This entry seeks, among 11 crystals that contain tantalum, one with a shear modulus of 61 GPa, within 3 GPa. The shear modulus is calculated for one candidate at a time with PET-MAD-S 1.6 in UPET.

From earlier calculations, the formation energy of every candidate is already known:

```
candidate          formation energy (eV/atom)
TaNb2C3 (P-3m1)                       -0.7096
TaN (NiAs type)                       -1.0783
TaMoN2 (Pmm2)                         -0.8920
ZrTa5Au2 (P-4m2)                      -0.0771
ZrTa2Mo3C6 (P2/m)                     -0.3670
TaWMo2P4 (Pmm2)                       -0.6775
TaRu11 (R32)                          -0.0652
TaCu5 (P6_322)                         0.1591
Ta2W2Mo (I4mm)                        -0.1006
TaNbMo3 (Cm)                          -0.1026
TaNbW12 (Cmmm)                        -0.0260
```

Earlier results for crystals that contain tantalum show that those with a higher formation energy mostly have a lower shear modulus. This guides the choice among the candidates. The search opens with TaN, whose shear modulus comes out as 185 GPa. With the result too high, TaCu5 is chosen for its higher formation energy of 0.1591 eV/atom. It returns 59 GPa. Here the crystal that was looked for is found, and no further candidates are needed.